Using PBEsol in VASP, I searched for the biaxial strain in the (0001) plane at which CdTe (wurtzite) has a mean nearest-neighbour distance of 2.8206 Å, within 0.0010 Å. I can only run the calculation at the following settings: -1, -0.5, 0, +0.5 and +1 %.

The first run, at 0 %, gives 2.8106 Å.

The current value is too low. From physics, stretching a crystal usually moves its atoms apart. The next setting is therefore +1 %, and there the value is 2.8204 Å. I accepted this value, since it lies within the tolerance, and made no further runs.